## Crystals of space group R3m that contain nitrogen screened by minimum direct gap

Here 11 crystals of space group R3m that contain nitrogen are searched for a minimum direct gap of 1.53 eV, within 0.05 eV. PBEsol runs in SIESTA 5.4.2 take them one after another. All crystals were relaxed with r2SCAN first. The mean atomic mass is already known for every candidate:

```
candidate,mean atomic mass (u)
Sc4Al3N7,25.63
Ga6InN7,45.09
Sc2In2BN5,40.04
YSc3InN5,40.86
AlN,20.49
B2PN,16.65
Ga3AlN4,36.52
YSc2Ga2N5,38.83
InAlN2,42.45
Sc3AlInN5,34.67
GaN,41.87
```

In earlier results on crystals of space group R3m that contain nitrogen, mean atomic masses and minimum direct gaps mostly move in opposite directions: a higher mean atomic mass, a smaller minimum direct gap. That guides the choice.

1. A first run on AlN returns a minimum direct gap of 4.34 eV.
2. Too high. A crystal with a higher mean atomic mass comes next: Ga6InN7, at 45.09 u. It gives 0.77 eV.
3. Linear estimate from the last two results: a mean atomic mass near 39.85 u. Of the remaining candidates, Sc2In2BN5, at 40.04 u, comes nearest. Result: 1.33 eV.
4. The last two points suggest, on a straight line, a mean atomic mass of about 38.24 u. With 38.83 u, YSc2Ga2N5 is the closest remaining choice, giving 0.89 eV.
5. Against the tendency, YSc2Ga2N5 landed further from the target. Clearly mean atomic mass alone does not decide. To bring the value up, the next candidate has a lower mean atomic mass: Sc3AlInN5 (34.67 u). It returns 1.56 eV.

With this result, the crystal sought is identified.